For GaAlN2 (P4/mmm), the strain along [001] under uniaxial stress is to be found at which the minimum direct gap equals 2.72 eV within 0.01 eV. To this end, a series of calculations is performed in ABINIT with G0W0@PBE. The calculations were performed on crystal structures that had first been relaxed with PBE. Runs were possible at -3, -2, -1 and 0 % only, and the discussion below is confined to these settings.

As a starting point, the calculation at 0 % gives 2.90 eV.

An extreme setting was chosen for the first run, and the result exceeds the target. Consequently the search is confined to one side of the range. The next run, at -1 %, returns 2.85 eV.

A linear estimate based on the last two runs places the target near -3.6 %. The closest setting that can be used is -3 %, and there the result is 2.72 eV.

This lies within the tolerance, and the search therefore ends after three runs.